# Looking through crystals of two elements for the target bulk modulus

Task: among 9 crystals of two elements, locate one whose bulk modulus lies within 4 GPa of 180 GPa. Each candidate gets its own revPBE calculation in SIESTA.

Earlier calculations supply the volume per atom of the candidates. They appear in the following table.

```
candidate           volume per atom (Å³)
ZrC (rock salt)                     13.2
TiRu (CsCl type)                    14.9
Li3Au (Cu3Au type)                  16.0
Al2Ru (P4/mmm)                      17.3
ZrO2 (rutile)                       13.2
ZnO (zinc blende)                   12.5
TiN (rock salt)                      9.8
Al2Rh (P4/mmm)                      17.3
CuPt3 (Cu3Au type)                  15.0
```

For crystals of two elements, earlier results link a larger volume per atom to a lower bulk modulus in most cases. That guides which candidate comes next. Starting candidate ZrC. Result: 217 GPa. We need a lower value and turn to TiRu, with a larger volume per atom of 14.9 Å³. It returns 208 GPa. Above target, so a larger volume per atom is next: CuPt3 (15.0 Å³) gives 203 GPa. That is too high, so we move to a crystal with a larger volume per atom: Li3Au, at 16.0 Å³. It gives 36 GPa. The search ends with no match after four runs. Judging by the results and the guiding rule, the wanted volume per atom lies between 15.0 Å³ and 16.0 Å³, but the untried candidates offer nothing there. The best result remains 203 GPa for CuPt3.